So here's the problem: for KHF2 (I4/mcm), what pressure gives a lattice parameter c of 6.57 Å, to within 0.06 Å? We'll work it out with PBEsol calculations in Quantum ESPRESSO 7.5. Runs exist for 0, 4, 8 and 16 GPa. Those are the only settings we can pick from.

Starting at 0 GPa, the result is 6.73 Å.

The value so far is too high. We know that pressure usually shortens the lattice parameters, so the next setting should lie on the side that corrects this. That points to 8 GPa, which gives 6.24 Å.

A straight line through the last two results hits the target at roughly 2.6 GPa. The nearest setting to that is 4 GPa, which gives 6.44 Å.

Between 0 GPa and 4 GPa there is no other setting to try, and the target of 6.57 Å lies between their results. Neither is within the tolerance. The best we have is 4 GPa, with 6.44 Å. A straight-line interpolation suggests the target would sit near 2.2 GPa.